We determine at what pressure the minimum direct gap of H4CSN2 (Pnma) comes to 3.313 eV within a tolerance of 0.020 eV. The calculations are carried out with LDA in VASP 6.6.1. The geometries entering the calculations had been obtained earlier by relaxation with HSE06+D3. Within the present set of calculations, the setting can take only the values 0, 2, 4, 6 and 8 GPa, and values in between are not accessible.

We begin at 6 GPa, where the calculation yields 2.916 eV. The first value is below the target, and to learn which direction to take, we perform a second run at 8 GPa, where the result is 2.836 eV. The direction of the last step proved wrong, so a run on the other side, at 4 GPa, follows. It gives 2.988 eV. The last step went in the right direction but not far enough, so we continue further to 2 GPa, which gives 3.112 eV. Fitting a straight line to the last two results suggests a setting of about -1.2 GPa. The run at 0 GPa, which is closest to this estimate, gives 3.311 eV. With this value inside the tolerance, the search is complete after five runs.